I want to find the biaxial strain in the (0001) plane at which RuAsO3 (R3m) has an in-plane stress of −3.08 GPa, to within 0.30 GPa. The runs use LDA in VASP. For reference, the settings that can be run are -1.6, -0.8, +0.8 and +1.6 %. Values in between cannot be computed directly.

The run at +0.8 % comes out at 1.67 GPa. The value so far is too high. Since more stretching needs more tensile stress, the next run moves to −1.6 %, which gives −3.13 GPa. The target of −3.08 GPa is now met within the tolerance, so the search ends after two runs. Between the runs, an interpolation puts the exact value of −3.08 GPa at about −1.575 %.